Identifying a crystal with the required maximum zone-centre phonon frequency without LO shift from among crystals that contain mercury

Which of 12 crystals that contain mercury has a maximum zone-centre phonon frequency without LO shift of 1043.9 cm⁻¹, within 20.0 cm⁻¹? Candidates are calculated one by one, using MACE-MPA-0+D3(BJ) in MACE.

For each candidate, the mean nearest-neighbour distance from previous calculations is tabulated below.

| candidate | structure | mean nearest-neighbour distance (Å) |
|---|---|---|
| SrHgPBr | Pmm2 | 2.76 |
| BeCd2HgSe4 | Pmm2 | 2.44 |
| HgSO4 | F-43m | 1.60 |
| Mg2Hg4Te3Se3 | P3m1 | 2.69 |
| Hg2TeSe | P-4m2 | 2.74 |
| Zn5HgS6 | P3m1 | 2.35 |
| Zn3Hg3SeS5 | P3m1 | 2.42 |
| HgO | P3_221 | 2.08 |
| MgCd2HgTe4 | Cm | 2.81 |
| HgS | zinc blende | 2.57 |
| Cd4HgSe5 | Cm | 2.66 |
| Mg2Zn3HgS6 | P3m1 | 2.37 |

Earlier results for crystals that contain mercury show that those with a larger mean nearest-neighbour distance mostly have a lower maximum zone-centre phonon frequency without LO shift. This guides the choice of candidates. Hg2TeSe was calculated first and gives 138.7 cm⁻¹. The value falls short of the target. We therefore moved to HgSO4, whose mean nearest-neighbour distance is smaller at 1.60 Å, and obtained 1053.7 cm⁻¹. That matches the target of 1043.9 cm⁻¹, so this is the crystal being looked for.